The task is to find the share of Cd replaced by Mg that gives CdTe (zinc blende) a volume per atom of 33.674 Å³, to within 0.040 Å³. The volume per atom is calculated with PBEsol in VASP. Only the settings 0, 25, 50, 75 and 100 % can be computed.

The search starts at 0 %, where the value is 34.211 Å³.

With the first run at the edge of the range and its value too high, one side of the range is closed. The next run is at 50 %. Its value is 33.788 Å³.

By a linear estimate, the target lies at about 63 %. The closest setting we can use is 75 %, which gives 33.591 Å³.

The search ends without a setting that meets the tolerance. The target of 33.674 Å³ is bracketed by the results for 50 % and 75 %, which are neighbours. Of these, 75 % comes closest, with 33.591 Å³. Between the two results, a straight line meets the target near 64 %.